The search covers 8 crystals of space group P6_3mc, of which one with a formation energy of -0.329 eV/atom, to within 0.030 eV/atom, is required. Each candidate is calculated individually with BEEF-vdW in VASP 6.6.1.

The table below lists the mean nearest-neighbour distance of each candidate, taken from earlier calculations.

| candidate | mean nearest-neighbour distance (Å) |
|---|---|
| TaAlMoC | 2.30 |
| TaSiC2 | 1.97 |
| NbSiC2 | 1.96 |
| MoN | 2.15 |
| Ga4SbP3 | 2.43 |
| ZrTaAlC | 2.39 |
| WSiC2 | 1.94 |
| TiTaAlC | 2.32 |

Previous results for crystals of space group P6_3mc indicate that the formation energy is mostly lower where the mean nearest-neighbour distance is larger. This relation informs the selection.

1. The first candidate is WSiC2, for which the formation energy comes out as 0.284 eV/atom.
2. To lower the result, the search moves to a larger mean nearest-neighbour distance, selecting TiTaAlC (2.32 Å). The value obtained is -0.676 eV/atom.
3. A straight line through the last two results places the target at a mean nearest-neighbour distance of about 2.18 Å. Of the remaining candidates, MoN comes closest, with 2.15 Å, and gives -0.344 eV/atom.

Accordingly, this is the crystal that was looked for, and no further candidates need be examined.